**The electron affinity of sheets that contain selenium: finding a suitable crystal**

Which of 14 sheets that contain selenium has an electron affinity of 3.768 eV, within 0.060 eV? To answer this, we calculate the electron affinity of one candidate after another with LDA in CP2K.

The table below lists the band gap of the candidates, as obtained in earlier calculations.

| candidate | form | band gap (eV) |
|---|---|---|
| Bi2TeSe2 | 3 layers | 0.5 |
| Bi3SbSe6 | single layer | 0.7 |
| In12TeSe10S | single layer | 1.6 |
| In2Se3 | single layer | 0.3 |
| SnSe2 | single layer | 0.7 |
| GeAsSe | 3 layers | 1.6 |
| Ga3Se2S | single layer | 2.2 |
| InSe | parallel, Se over Se | 1.2 |
| MoSe2 | 5 layers | 0.8 |
| Al2GaSe2S | single layer | 2.1 |
| Ga3Te2Se | 2 layers | 1.3 |
| Mo2Te3Se | 2 layers | 0.8 |
| BiAs3Te4Se2 | single layer | 0.7 |
| ZrSe2 | single layer | 0.3 |

Earlier results for sheets that contain selenium show that those with a larger band gap mostly have a smaller electron affinity. This guides the choice of the next candidate. The first candidate is Bi2TeSe2. Its electron affinity comes out as 5.015 eV. The value lies above the target, which points to a crystal with a larger band gap. For In12TeSe10S, with 1.6 eV, the result is 4.407 eV. This is too high, so a crystal with a larger band gap is taken next: Ga3Se2S, with a band gap of 2.2 eV. It gives 3.777 eV. This crystal is therefore the one sought, and the search ends here.